Density of states near the Fermi level of NbMoTeSe3 (P3m1) as a function of biaxial strain in the (0001) plane

This search looks for the biaxial strain in the (0001) plane at which the density of states near the Fermi level of NbMoTeSe3 (P3m1) comes to 0.696 states/eV per atom, to within 0.010 states/eV per atom. rev-vdW-DF2 calculations, run in VASP 6.6.1. The grid of settings is fixed at -1, 0, +1 and +2 %, so every run has to use one of these.

The starting run, at 0 %, yields 0.654 states/eV per atom. The value is below target. To find the direction, a second run at +2 % gives 0.570 states/eV per atom.

The last two runs put the target at about -1.0 % on a straight line. The closest setting, -1 %, gives 0.724 states/eV per atom. The target of 0.696 states/eV per atom is bracketed by the neighbouring settings -1 % and 0 %, yet both results miss the tolerance. The nearer one is -1 %, giving 0.724 states/eV per atom. A straight line between them reaches 0.696 states/eV per atom at about -0.6 %. No available setting meets the target.